Picking one crystal from crystals that contain fluorine by its maximum zone-centre phonon frequency without LO shift

Target: a maximum zone-centre phonon frequency without LO shift of 1677.82 cm⁻¹, within 60.00 cm⁻¹, among 12 crystals that contain fluorine. Calculations run one candidate at a time, with r2SCAN in VASP 6.6.1. Mean nearest-neighbour distance of each candidate, from earlier calculations:

```json
[
  {"candidate": "AlH2F", "structure": "P4/mmm", "mean nearest-neighbour distance (Å)": 1.71},
  {"candidate": "CsBiF4", "structure": "R-3m", "mean nearest-neighbour distance (Å)": 2.43},
  {"candidate": "BaClF", "structure": "P4/nmm", "mean nearest-neighbour distance (Å)": 2.84},
  {"candidate": "CsF", "structure": "rock salt", "mean nearest-neighbour distance (Å)": 3.01},
  {"candidate": "Cs2SiF6", "structure": "Fm-3m", "mean nearest-neighbour distance (Å)": 2.03},
  {"candidate": "KNiF3", "structure": "cubic perovskite", "mean nearest-neighbour distance (Å)": 2.17},
  {"candidate": "InH2F", "structure": "P4/mmm", "mean nearest-neighbour distance (Å)": 1.94},
  {"candidate": "RbBiF4", "structure": "R-3m", "mean nearest-neighbour distance (Å)": 2.40},
  {"candidate": "GaH2F", "structure": "P4/mmm", "mean nearest-neighbour distance (Å)": 1.76},
  {"candidate": "Cs2RbYF6", "structure": "Fm-3m", "mean nearest-neighbour distance (Å)": 2.46},
  {"candidate": "NiF2", "structure": "rutile", "mean nearest-neighbour distance (Å)": 1.99},
  {"candidate": "RbCaF3", "structure": "cubic perovskite", "mean nearest-neighbour distance (Å)": 2.41}
]
```

The choice follows earlier results for crystals that contain fluorine: those with a larger mean nearest-neighbour distance mostly have a lower maximum zone-centre phonon frequency without LO shift.

The first candidate is GaH2F. Its maximum zone-centre phonon frequency without LO shift comes out as 1839.57 cm⁻¹. The value lies above the target. A larger mean nearest-neighbour distance is called for, and InH2F, at 1.94 Å, gives 1684.83 cm⁻¹. The search ends here, with this crystal as the answer.